Matching a wanted electronic permittivity within a set of crystals of three elements

Target: an electronic permittivity of 3.86, with a tolerance of 0.20. Candidates: 15 crystals of three elements. Each is calculated in turn with LDA in VASP 6.6.1. Earlier calculations give the following values of minimum direct gap for the candidates:

```
candidate              minimum direct gap (eV)
Al5GaN6 (P31m)                             4.0
HfRhSb (half-Heusler)                      1.8
ScAlN2 (P-6m2)                             1.9
AlInO3 (R3c)                               2.6
LuGaO3 (R3c)                               3.9
K2SiF6 (Fm-3m)                             7.8
Hf5SiN8 (I-4)                              1.8
Rb2TeCl6 (Fm-3m)                           2.5
ZrTiO4 (I-4m2)                             2.5
Mg4Te3Se (P3m1)                            1.9
MgZnO2 (P4/mmm)                            3.2
CaZnO2 (P3m1)                              1.7
LiSi2N3 (Cmc2_1)                           5.5
LuAlO3 (R32)                               4.3
ScInN2 (R-3m)                              2.7
```

We choose candidates with one rule in mind: in earlier results for crystals of three elements, those with a larger minimum direct gap mostly had a lower electronic permittivity.

The first candidate is ZrTiO4, with an electronic permittivity of 5.61.

That result is too high, so a crystal with a larger minimum direct gap comes next: LuGaO3, whose minimum direct gap is 3.9 eV. It gives 4.46.

Following a straight line through the last two points, we look for a minimum direct gap near 4.6 eV. That leads to LuAlO3 (4.3 eV), with a result of 3.98.

This crystal meets the target, and the search ends after three runs.